Among 8 crystals of space group Immm, one is sought whose Fermi velocity is 5.38 ×10⁵ m/s within 0.09 ×10⁵ m/s. Calculations with MS2 in VASP are run on one candidate after another. Before the calculations, each structure was relaxed with r2SCAN. The mean atomic mass of each candidate is known in advance and listed here.

| candidate | mean atomic mass (u) |
|---|---|
| NiRh2 | 88.17 |
| Ag2Mo | 103.90 |
| Rh2Ru | 102.30 |
| Rh2Ir | 132.68 |
| VNi2 | 56.11 |
| W2Mo | 154.54 |
| PdRh2 | 104.08 |
| Pt2Mo | 162.04 |

The choice is guided by earlier results for crystals of space group Immm. There, crystals with a higher mean atomic mass mostly had a higher Fermi velocity.

For NiRh2, the first candidate, the calculation gives 2.88 ×10⁵ m/s.

The last result sits below the target. Next comes Pt2Mo, with its higher mean atomic mass of 162.04 u, and it gives 5.40 ×10⁵ m/s.

This is the crystal we were looking for, so the search stops here.